The exercise asked which of 12 crystals that contain aluminium had an estimated Vickers hardness of 4.35 GPa, within 0.10 GPa. The estimated Vickers hardness was calculated with PET-OMAD-S in UPET, one candidate at a time. Earlier calculations had given the bulk modulus for every candidate. These values are collected in the following table.

```
candidate      structure  bulk modulus (GPa)
AlGa2InAs4         I-42m               61.11
Al4GaIn2N7          Imm2              172.03
AlGa2Sb2As          P3m1               53.59
Al5Sb3As2           Imm2               56.60
Al4As3P            I-42m               70.89
Al2GaIn2Sb4As         C2               48.75
AlGa3InAs5           R3m               61.25
Al4Sb3P            P-43m               57.38
Al3Sb2As           I-4m2               54.37
Al4AsP3             Amm2               78.62
AlAs                Pa-3               66.75
AlGaIn3Sb5            Cm               45.65
```

The choice was guided by earlier results for crystals that contain aluminium: among them, a higher bulk modulus mostly came with a higher estimated Vickers hardness.

Starting with Al4AsP3, we found an estimated Vickers hardness of 6.09 GPa.

Being too high, the result led to the choice of Al3Sb2As, a crystal with a lower bulk modulus of 54.37 GPa, which yielded 4.52 GPa.

A straight line through the last two results put the target at a bulk modulus of about 51.74 GPa. Of the remaining candidates, AlGa2Sb2As came nearest, at 53.59 GPa, and gave 4.32 GPa.

The value was close enough to 4.35 GPa, and the search stopped with this crystal.